Selection of a candidate from crystals that contain magnesium on the basis of minimum direct gap

We sought, among 10 crystals that contain magnesium, a crystal with a minimum direct gap of 3.77 eV, within 0.10 eV. The minimum direct gap was calculated for one candidate at a time with PBE in VASP. The table below gives the volume per atom of each candidate, taken from earlier calculations.

```json
[
  {"candidate": "BaMg2AsP", "structure": "P4mm", "volume per atom (Å³)": 29.5},
  {"candidate": "LaLuMgO4", "structure": "I4mm", "volume per atom (Å³)": 12.9},
  {"candidate": "MgZnO2", "structure": "P4/mmm", "volume per atom (Å³)": 9.9},
  {"candidate": "Mg2Al3GaO8", "structure": "C2/m", "volume per atom (Å³)": 9.8},
  {"candidate": "SrMgTeO", "structure": "Cmcm", "volume per atom (Å³)": 23.5},
  {"candidate": "MgCdF4", "structure": "Cmmm", "volume per atom (Å³)": 13.7},
  {"candidate": "Mg3CdO4", "structure": "C2/m", "volume per atom (Å³)": 10.7},
  {"candidate": "YbMg2BiSb", "structure": "P3m1", "volume per atom (Å³)": 29.3},
  {"candidate": "MgPbTeSe", "structure": "P3m1", "volume per atom (Å³)": 37.6},
  {"candidate": "MgTaNbO6", "structure": "P4_2nm", "volume per atom (Å³)": 11.7}
]
```

Previous results for crystals that contain magnesium show a general tendency for the minimum direct gap to be smaller when the volume per atom is larger, and candidates were chosen with this in mind. For SrMgTeO, taken first, the result is 1.68 eV. Since the result is too low, a candidate with a smaller volume per atom was selected, namely Mg2Al3GaO8 (9.8 Å³), which gives 3.80 eV. This crystal meets the requirement, and no further candidates were examined.